## Locating the biaxial strain in the (0001) plane at which Mo2TeSe3 (P3m1) attains a prescribed density

For Mo2TeSe3 (P3m1), the aim is to find the biaxial strain in the (0001) plane at which the density comes to 7.57 g/cm³ within 0.01 g/cm³. Calculations with PBE+D3(BJ), carried out in GPAW 26.7.0, settle the matter. Runs are possible at no settings other than -1, -0.5, 0, +0.5 and +1 %, so the question can be answered only to within the spacing of this set.

We begin at +0.5 %, where the calculation gives 7.39 g/cm³. It is known that stretching a crystal usually lowers its density. With the current value too low, this fixes the side on which the search must continue, and the run with -0.5 % returned 7.51 g/cm³. On a linear estimate based on the last two runs the target lies at roughly -1.00 %. Of the settings available, -1 % comes closest, and there the result is 7.57 g/cm³. The value is within the tolerance, so the search stops at this point.